**A search among films that contain tellurium for a given minimum direct gap**

The goal was to identify which of 13 films that contain tellurium has a minimum direct gap of 2.02 eV to within 0.07 eV. For this purpose, the minimum direct gap was calculated with PBE in the unnamed plane-wave code, one candidate after another. For each candidate, the mean nearest-neighbour distance obtained in earlier calculations is given in the table below.

```
candidate           crystal structure    film  mean nearest-neighbour distance (Å)
ZnBe3Te2S2(11-20)                 R3m   5.8 Å                                2.210
Zn2Cd2Te3Se(11-20)                R3m   4.4 Å                                2.605
GeSnSb2Te5(010)                    Cm   6.2 Å                                2.809
Mg6Te2SeS3(10-10)                P31m  12.8 Å                                2.500
CdPbTe2(10-10)                   R-3m   7.8 Å                                2.917
Bi2Sb2Te5Se(010)                   Cm   8.6 Å                                2.806
Mg2Cd2TeSe3(11-20)               P3m1   4.4 Å                                2.581
Sb4Te3Se3(110)                   C2/m  14.0 Å                                2.753
Hg5Te2S3(11-20)                   R3m   4.4 Å                                2.545
Sn4PbTe4Se(110)                  I4mm   6.4 Å                                2.925
CdTe(11-20)                  wurtzite  14.0 Å                                2.823
CdHgTeS(11-20)                   P3m1   8.9 Å                                2.592
B2Te5(100)                       I4/m   8.0 Å                                2.347
```

For films that contain tellurium, a larger mean nearest-neighbour distance has mostly been found alongside a smaller minimum direct gap in earlier results, which informed the order in which candidates were examined.

We began with Mg6Te2SeS3(10-10), for which the calculation yields 2.55 eV. As the value lies above the target, the search continued with Zn2Cd2Te3Se(11-20), which has a larger mean nearest-neighbour distance of 2.605 Å and gives 2.02 eV. This candidate is accordingly the crystal in question, which brought the search to an end.